**GaAlP2 (P-4m2): biaxial strain in the (110) plane needed for a given volume per atom**

The biaxial strain in the (110) plane is sought at which the volume per atom of GaAlP2 (P-4m2) comes to 21.003 Å³, to within 0.040 Å³. Runs use rSCAN with GPAW. The answer is limited to the computed settings, which are -1.2, 0, +1.2 and +2.4 %.

First run: 0 %, giving 20.512 Å³.

The last result is too low. As stretching a crystal usually gives it more volume, the next candidate is +2.4 %, whose run gives 21.016 Å³.

This value is close enough to 21.003 Å³, so no further runs are needed. Total: two runs.

Exactly 21.003 Å³ would lie at about +2.34 %, interpolated between the runs.